I looked for a crystal among 12 crystals that contain silicon with a minimum direct gap of 5.532 eV, give or take 0.200 eV. Each candidate was calculated in turn with WC in Quantum ESPRESSO 7.5. I used structures that had already been relaxed with PBEsol. For each candidate the mean atomic mass is already known and given here.

| candidate | mean atomic mass (u) |
|---|---|
| SnSiO4 (P2) | 35.1 |
| HfSi2SnO8 (I-4m2) | 40.1 |
| Si3SnO8 (P3m1) | 27.6 |
| Sc2ZnSiO6 (P2_1/c) | 27.9 |
| SiO2 (P2_13) | 20.0 |
| Si5GeN8 (Cc) | 23.2 |
| Zr3Si3N8 (P-6) | 33.6 |
| SiO2 (P1) | 20.0 |
| MgSiN2 (Pna2_1) | 20.1 |
| Ge2SiN4 (R3m) | 32.8 |
| SnSiO4 (C2) | 35.1 |
| ZrSiC2 (R3m) | 35.8 |

Earlier results for crystals that contain silicon show that those with a higher mean atomic mass mostly have a smaller minimum direct gap. I used this to guide the choice. The search starts at Sc2ZnSiO6, whose minimum direct gap is 4.341 eV. That is too low, so next is a crystal with a lower mean atomic mass: Si5GeN8, with 23.2 u. It gives 4.202 eV. Si5GeN8 did not follow the rule of thumb and moved away from the target, so mean atomic mass alone does not decide it. The search goes on. Since the result is below the target, I picked SiO2 (P1), with a lower mean atomic mass of 20.0 u. Its result is 5.665 eV. This crystal fits the target within the tolerance, and I stopped the search after three runs.